The aim is to find the biaxial strain in the (001) plane that brings the density of GeSn3O8 (C2/m) to 6.872 g/cm³, within 0.020 g/cm³. We answer this with PBEsol in VASP 6.6.1. The available settings are limited to -3, -1.5, 0, +1.5 and +3 %.

A first run at 0 % gives a value of 6.714 g/cm³.

The current value is too low. Since stretching a crystal usually lowers its density, the next run uses -1.5 % and gives 6.793 g/cm³.

A linear estimate from the last two runs places the target near -3.0 %. We run the closest available setting, -3 %, and obtain 6.882 g/cm³.

The search therefore ends after three runs, since the result falls within the tolerance.